How the biaxial strain in the (0001) plane changes the volume per atom of Y2Sc3Al2N7 (R3m)

Our task concerns Y2Sc3Al2N7 (R3m). We look for the biaxial strain in the (0001) plane at which its volume per atom is 11.424 Å³, within 0.010 Å³. The calculations use PBEsol and run in VASP. Only the following settings can be chosen for a run: -0.5, 0, +0.5 and +1 %.

Let us start with -0.5 %. The result is 11.161 Å³. The current value is too low. Here the physics helps, since stretching a crystal usually gives it more volume. The next setting is therefore +0.5 %. It gives 11.337 Å³.

Let us use a straight line through the last two results. It suggests about +0.99 %. The closest setting we can run is +1 %. The result there is 11.425 Å³. This is within the tolerance. So the search stops here.